## Finding the share of Ge replaced by C at which Si4Ge5Sn (Imm2) has the desired maximum zone-centre vibration frequency

The aim is to find the share of Ge replaced by C at which the maximum zone-centre vibration frequency of Si4Ge5Sn (Imm2) comes to 847.0 cm⁻¹, within 8.0 cm⁻¹. Calculations with PET-OMAD-S in UPET 0.3.1 are used for this. The available settings are limited to 40, 60, 80 and 100 %, and no runs can be made at other values.

A first run is made at 40 %. It gives 694.8 cm⁻¹.
The first value, obtained at the extreme setting, falls short of the target. Only one side is left open, and the next run, with 80 %, gives 819.9 cm⁻¹.
Moving in the same direction, the next run is made at 100 %, since the last step fell short. The result is 845.4 cm⁻¹.
The result lies within the tolerance of the target value, so the search is complete after three runs.